**Ti3AlN (Pm-3m): adjusting strain along [110] under uniaxial stress to reach a wanted maximum zone-centre phonon frequency without LO shift**

We want to find the strain along [110] under uniaxial stress at which Ti3AlN (Pm-3m) has a maximum zone-centre phonon frequency without LO shift of 660 cm⁻¹, within 1 cm⁻¹. The runs are done with PBEsol, using Quantum ESPRESSO 7.5. It is worth stating the constraint explicitly: the only settings available for runs are 0, +1, +2 and +3 %.

At +2 %, the starting point, the result is 675 cm⁻¹. The result lies above the target, and one run alone does not tell us the direction. At +1 % we get 668 cm⁻¹. The straight line through the two most recent results crosses the target close to -0.1 %. So we run at 0 %, the nearest setting, and get 660 cm⁻¹. The result is close enough to the target of 660 cm⁻¹, and no further runs are needed.